## Finding the pressure that gives WMoN2 (P3m1) a target lattice parameter a

For WMoN2 (P3m1), we look for the pressure that gives a lattice parameter a of 2.8599 Å within 0.0008 Å, using revPBE calculations in SIESTA. Runs are possible only at 0, 2, 4 and 6 GPa, and the search therefore stays within this set.

We start at 0 GPa and obtain 2.8715 Å. The current value is too high. Since pressure usually shortens the lattice parameters, the search moves to 4 GPa, which gives 2.8602 Å. This lies within the tolerance, and the search ends after two runs.